Which of the crystals that contain sulfur reaches the target electronic permittivity

The study searches 10 crystals that contain sulfur for one with an electronic permittivity of 6.318, within 0.300. We compute the electronic permittivity for one candidate after another, using PBE+D3(BJ) in VASP.

Previous calculations supply the minimum direct gap for each candidate, listed here.

| candidate | minimum direct gap (eV) |
|---|---|
| SiS2 (Ibam) | 3.003 |
| MoSeS (P6_3mc) | 1.595 |
| Pd3P2S8 (P-3m1) | 1.546 |
| AlGaSeS (P3m1) | 1.679 |
| ZrHf2S6 (P-3m1) | 1.460 |
| Na2SO4 (Fddd) | 5.236 |
| W3MoS8 (R3m) | 1.645 |
| PtSn2S6 (P-3m1) | 1.503 |
| Hf3SeS5 (P3m1) | 1.337 |
| AlPS4 (P-42c) | 2.808 |

Among crystals that contain sulfur, a larger minimum direct gap mostly goes with a lower electronic permittivity, according to earlier results. The search uses this to pick the next candidate. The first candidate is Na2SO4, and its electronic permittivity comes out as 2.261. Since the value lies below the target, we choose a smaller minimum direct gap and calculate SiS2 (3.003 eV), which gives 4.276. The result falls short of the target. We therefore pick AlPS4, whose minimum direct gap is smaller at 2.808 eV, and obtain 4.649. Too low. The next candidate, AlGaSeS, has a smaller minimum direct gap (1.679 eV) and yields 6.733. After four runs, the search ends without a match. The results so far and the search rule place the minimum direct gap of the wanted crystal between 1.679 eV and 2.808 eV, yet none of the untried candidates falls in that range. The closest result belongs to AlGaSeS, at 6.733.